# Dependence of the volume per atom of Cd2TeSe (R3m) on biaxial strain in the (0001) plane

The biaxial strain in the (0001) plane at which Cd2TeSe (R3m) attains a volume per atom of 32.21 Å³, within 0.07 Å³, is sought through calculations with PBE+D3(BJ) in CP2K. Values exist only at -2, -1, 0, +1 and +2 %, with no intermediate settings.

At +1 % the result is 32.34 Å³. The value so far is too high. Since stretching a crystal usually gives it more volume, the next run uses -1 %, which gives 31.63 Å³. Since the target falls between the runs at -1 % and +1 %, the next run, at 0 %, gives 31.99 Å³. The target of 32.21 Å³ lies between the results for the adjacent settings 0 % and +1 %, neither of which is within the tolerance. The search therefore ends without a match. The nearest result, 32.34 Å³, belongs to +1 %, and linear interpolation places the target at about +0.6 %.